The task is to find, among 13 crystals that contain zinc, one whose formation energy is −0.54 eV/atom within 0.08 eV/atom. The formation energy comes from revTPSS calculations in VASP, run for one candidate at a time. The table lists the mean nearest-neighbour distance for each candidate, as obtained in earlier calculations.

| candidate | mean nearest-neighbour distance (Å) |
|---|---|
| ZnPb (WC type) | 2.98 |
| Zn3TeSeS (Imm2) | 2.43 |
| ZnPt (NiAs type) | 2.53 |
| Zn2CdHg2S5 (Imm2) | 2.42 |
| LaZn3Si2 (P6/mmm) | 2.65 |
| Zn2PBr (P-6m2) | 2.48 |
| ZnCdSnO3 (Pmm2) | 2.03 |
| LaZn (CsCl type) | 3.19 |
| ZnAu (CsCl type) | 2.70 |
| Sr2ZnTeO6 (Fm-3m) | 2.12 |
| Ba2ZnTeO6 (Fm-3m) | 2.16 |
| MgZn2Hg2S5 (Imm2) | 2.40 |
| Zn4Te3Se (P-43m) | 2.54 |

In earlier results for crystals that contain zinc, the mean nearest-neighbour distance and the formation energy mostly rise together. A larger mean nearest-neighbour distance therefore points to a higher formation energy, and that guides the choice.

I started with ZnPb and got a formation energy of 0.27 eV/atom. To bring the value down, the next candidate has a smaller mean nearest-neighbour distance: Zn4Te3Se (2.54 Å). The result is −0.41 eV/atom. A straight line through the last two results puts the target at a mean nearest-neighbour distance of about 2.46 Å. Of the remaining candidates, Zn2PBr comes closest with 2.48 Å, and it gives −0.03 eV/atom. The value for Zn2PBr went away from the target despite its mean nearest-neighbour distance, so that property alone does not settle it. The search goes on from here. To bring the value down, the next candidate has a smaller mean nearest-neighbour distance: Ba2ZnTeO6 (2.16 Å). The result is −2.04 eV/atom. From the last two results, the linear estimate is a mean nearest-neighbour distance of about 2.40 Å. Among those left, MgZn2Hg2S5 is nearest with 2.40 Å. It gives −0.61 eV/atom. That matches the target within the tolerance, so the search stops with this crystal.